## Finding the share of La replaced by Y that gives LaAlO3 (cubic perovskite) a chosen band gap

I wanted to know at which share of La replaced by Y the band gap of LaAlO3 (cubic perovskite) reaches 3.49 eV, within 0.03 eV. I answered this with calculations using PBE in VASP 6.6.1. I can only run the calculation at the following settings: 0, 33.3, 66.7 and 100 %.

At 33.3 %, the first run gives 3.23 eV.

The value is too low. With a single run the direction is not yet clear, so I tried 66.7 % next, which gives 3.03 eV.

The step took the result away from the target, so I tried 0 % instead, which gives 3.49 eV.

The result meets the target of 3.49 eV within the tolerance, so the search ends after three runs.